One candidate at a time, AM05 runs in ABINIT 10.8.3 look for a crystal among 8 crystals that contain gallium with a minimum direct gap of 0.940 eV, within 0.040 eV. Structures come from an earlier relaxation with r2SCAN. The table gives the known mean atomic mass for every candidate.

```
candidate    structure  mean atomic mass (u)
AlGaAsP            R3m                  50.7
Sc3Al2GaN6          Cm                  28.5
Al2Ga3As5        I-4m2                  63.8
GaAgSe2          I-42d                  83.9
GaAgTe2          I-42d                 108.2
Al2Ga3InP6        P3m1                  47.0
Al2Ga3InAs6       P3m1                  69.0
Ga3AsP2          I-4m2                  57.7
```

Earlier results for crystals that contain gallium show that a higher mean atomic mass mostly goes with a smaller minimum direct gap, which guides the choice. Starting with AlGaAsP, the calculated minimum direct gap is 1.207 eV. This is too high. The next candidate should have a higher mean atomic mass. Ga3AsP2, at 57.7 u, gives 1.306 eV. Moving away from the target, Ga3AsP2 shows that mean atomic mass is not the only factor. The search goes on. To come down, the next choice is Al2Ga3As5, whose mean atomic mass of 63.8 u is higher. It gives 0.958 eV. The result meets the target of 0.940 eV, which ends the search with this crystal.